The lattice parameter c of SiGeO4 (I-4) is to be brought to 7.456 Å, within 0.070 Å, by adjusting the share of O replaced by S. All runs use r2SCAN in VASP 6.6.1. The runs were restricted to 0, 25, 50, 75 and 100 %, and no other settings can be evaluated.

At 25 %, the initial calculation yields 7.880 Å. A second run is needed to find the direction, the first value being too high. It is made at 75 % and gives 8.499 Å. Since the previous step was in the wrong direction, the search turns to 0 %. The result is 7.455 Å. This meets the target within the tolerance. The search concludes after three runs. By interpolation, a value of precisely 7.456 Å corresponds to roughly 0.1 %.

The runs described above are collected in the table that follows, ordered as they were performed.

\begin{tabular}{lr}
\hline
share replaced (\%) & c (Å) \\
\hline
25 & 7.880 \\
75 & 8.499 \\
0 & 7.455 \\
\hline
\end{tabular}